The aim was to find the share of Sb replaced by As for which the lattice parameter c of Li3Sb (I4/mmm) equals 6.1058 Å to within 0.0200 Å. To this end, r2SCAN calculations were run with the unnamed code. For this search, computations are limited to the settings 0, 33.3, 66.7 and 100 %.

The starting point was 0 %, for which 6.5343 Å was found.
A value above the target was obtained in the first run, which used a setting at one end of the range. The search is therefore continued on the one remaining side, with 33.3 %. The result is 6.3886 Å.
Drawing a straight line through the last two points yields about 98 % for the target. The next run was therefore performed at 100 %, giving 6.1020 Å.
The tolerance is met, and the search is concluded with three runs in total.